At which pressure does the lattice parameter a of BaCaTi2O6 (P4/mmm) reach 3.87 Å, give or take 0.01 Å? Calculations with rigid-ion Morse in LAMMPS can answer that. The possible settings are 0, 4, 8 and 12 GPa. Runs at other values are not an option.

A first calculation at 0 GPa yields 3.92 Å. With the current value too high, we can use a simple physical fact. Pressure usually shortens the lattice parameters. Following this, the search moves to 8 GPa and obtains 3.87 Å. This is close enough to the target of 3.87 Å, and the search stops.